Share of Sn replaced by C required for a given volume per atom in Sn (diamond)

The search determines the share of Sn replaced by C at which the volume per atom of Sn (diamond) reaches 6.142 Å³ to within 0.800 Å³, using MACE-MPA-0 calculations in MACE 0.3.16. Results are available solely for 0, 12.5, 50, 87.5 and 100 %.

A first calculation at 0 % yields 35.797 Å³. The next run uses 50 % and gives 16.068 Å³. It lies on the only remaining side, because the first run, at an extreme setting, was too high.

A straight line through the last two runs reaches the target at about 75 %, and the nearest available setting, 87.5 %, gives 7.686 Å³. A linear estimate places the target at about 94 %. The run at the nearest setting, 100 %, yields 5.725 Å³. As this lies within the tolerance, no further runs are needed. The search took four runs.